Matching a desired effective hole mass among crystals that contain magnesium

Among 12 crystals that contain magnesium, the search looks for one whose effective hole mass comes to 0.922 mₑ, give or take 0.100 mₑ, calculating candidates one by one with PBEsol in VASP 6.6.1. Each candidate's band gap has been calculated before, and those values are collected below.

```
candidate	band gap (eV)
MgZn4O5 (P6_3mc)	1.0
Mg3Zn2CdSe3S3 (P31m)	1.7
MgGeO2 (P2_1/m)	2.1
Mg4Ga2O7 (P6_3/mmc)	2.5
BaYbMg4Bi4 (C2/m)	0.3
Mg5ZnO6 (Cm)	2.6
Mg2Ge3Sn3O8 (Pm)	0.8
MgZn5Te3Se3 (P3m1)	0.6
Mg2Zn2OF6 (Pmmn)	3.7
Mg2SnF6 (P-62m)	3.9
MgAgHBr2 (Pmmm)	1.9
Mg3Zn3Cd2Se8 (Cmm2)	1.4
```

Among crystals that contain magnesium, the band gap and the effective hole mass tend to rise together in earlier results, so a larger band gap points to a larger effective hole mass. This helps decide where to look.

To start with, Mg5ZnO6 is calculated and gives 2.507 mₑ. The value lies above the target. A smaller band gap is needed, and MgZn4O5, with 1.0 eV, gives 0.828 mₑ. This result is close enough to the target of 0.922 mₑ, which makes this crystal the one sought.